Here the task is to find, among 12 crystals of two elements, a crystal with a linear thermal expansion coefficient at 300 K of 6.17 ×10⁻⁶/K, within 1.00 ×10⁻⁶/K. The linear thermal expansion coefficient at 300 K is calculated in VASP 6.6.1 with PBE, candidate by candidate.

Previous calculations provide the shear modulus for all candidates.

```json
[
  {"candidate": "ZnSe (zinc blende)", "shear modulus (GPa)": 27.03},
  {"candidate": "Be2C (antifluorite)", "shear modulus (GPa)": 229.57},
  {"candidate": "AlNi (CsCl type)", "shear modulus (GPa)": 71.80},
  {"candidate": "BN (zinc blende)", "shear modulus (GPa)": 383.21},
  {"candidate": "ScSe (rock salt)", "shear modulus (GPa)": 38.79},
  {"candidate": "InPd (CsCl type)", "shear modulus (GPa)": 27.95},
  {"candidate": "BN (wurtzite)", "shear modulus (GPa)": 383.14},
  {"candidate": "LiCl (rock salt)", "shear modulus (GPa)": 20.59},
  {"candidate": "ZrAl3 (Cu3Au type)", "shear modulus (GPa)": 65.58},
  {"candidate": "SrS (rock salt)", "shear modulus (GPa)": 32.37},
  {"candidate": "PbF2 (fluorite)", "shear modulus (GPa)": 22.91},
  {"candidate": "Al2Au (antifluorite)", "shear modulus (GPa)": 38.33}
]
```

Previous results for crystals of two elements show shear modulus and linear thermal expansion coefficient at 300 K mostly moving in opposite directions, those with a higher shear modulus having a smaller linear thermal expansion coefficient at 300 K. This guides the selection.

For ZnSe, the first candidate, the calculated linear thermal expansion coefficient at 300 K is 8.70 ×10⁻⁶/K.

This is too high, so a crystal with a higher shear modulus comes next: ZrAl3, with a shear modulus of 65.58 GPa. It gives 12.03 ×10⁻⁶/K.

The value for ZrAl3 departs from the target, which the rule of thumb did not predict. The shear modulus is thus not all that counts, and the search proceeds. To bring the value down, a crystal with a higher shear modulus is needed. AlNi, with 71.80 GPa, gives 12.83 ×10⁻⁶/K.

The rule of thumb fails for AlNi, whose result lies further from the target. Other things besides the shear modulus matter, and the search continues. To bring the value down, a crystal with a higher shear modulus is needed. Be2C, with 229.57 GPa, gives 6.81 ×10⁻⁶/K.

This crystal is therefore the one sought, and the search ends.